Among 13 crystals that contain cadmium, we look for one whose band gap lies within 0.06 eV of 2.50 eV. The calculations use GPAW 26.7.0 at the PBE level, one candidate at a time.

Each candidate's formation energy has already been calculated. The values are summarised in the table below.

```
candidate            formation energy (eV/atom)
BeCd2Te2Se (I-4m2)                      −0.4441
Li4CdPdPb2 (R3m)                        −0.3593
Cd3SbP (Cmme)                            0.0955
MgCdSeS (Pmm2)                          −0.9875
Cd3P2 (Ia-3)                            −0.0669
CdPb2As2 (Cmc2_1)                       −0.0324
MgZn2CdSe4 (P3m1)                       −0.8060
V2CdO6 (C2/m)                           −2.0553
Mg2CdHgTe3S (Pmm2)                      −0.6507
MnCdTe2 (P3m1)                          −0.2508
MgCd2 (cubic Laves)                     −0.0084
MgZn2CdO4 (P-42m)                       −1.5868
ZnCdO2 (R3m)                            −1.1572
```

The search draws on a trend seen in earlier results for crystals that contain cadmium, where a higher formation energy mostly comes with a smaller band gap. We begin with Cd3SbP, which gives 0.00 eV. The last result is short of the target, so the search moves to V2CdO6, which has a lower formation energy (−2.0553 eV/atom). It returns 2.46 eV. The value is close enough to 2.50 eV, so this is the crystal required.